The aim here is to find the pressure at which the lattice parameter a of AlRu (CsCl type) reaches 2.9768 Å within 0.0030 Å, using PBE calculations in Quantum ESPRESSO. Runs are available at 0, 3, 6 and 12 GPa and at no other settings, which means the setting in question can only be one of these.

The initial run is made at 0 GPa and gives 3.0032 Å.

It is known that pressure usually shortens the lattice parameters. With the current value too high, this pointed the search toward 6 GPa, and the run there gave 2.9756 Å.

This lies within the tolerance, so the search ends here after two runs.